This page records a search for the strain along [010] under uniaxial stress that gives HfTiO4 (P2_1/m) a mean nearest-neighbour distance of 1.9644 Å, within 0.0009 Å. All runs were made with PBEsol in VASP. The runs are restricted to 0, +1.2, +2.4 and +3.6 %.

The first run is made at +3.6 %, and 1.9573 Å is obtained. Too low a value was returned by the first run, made at an extreme setting. This left settings on a single side, of which +1.2 % was taken next. It gave 1.9660 Å.

Between +1.2 % and +3.6 % the target is crossed, so +2.4 % is calculated next, with 1.9617 Å as the result. Between the neighbouring settings +1.2 % and +2.4 % the target of 1.9644 Å is crossed, yet neither result falls within the tolerance. The best result, 1.9660 Å, was obtained at +1.2 %. If a straight line is drawn between the two results, 1.9644 Å is reached at about +1.6 %.